The task is to determine the biaxial strain in the (001) plane at which the density of GeO2 (rutile) reaches 6.02 g/cm³, within 0.02 g/cm³. This is addressed by calculations with PBEsol in VASP. Only the following settings can be evaluated: -1.5, 0, +1.5 and +3 %.

The starting point is 0 %. The result there is 6.14 g/cm³. With the result too high, the next setting is chosen on the side indicated by physics: stretching a crystal usually lowers its density. The run at +1.5 % returns 6.02 g/cm³. This meets the tolerance, and the search is complete after two runs.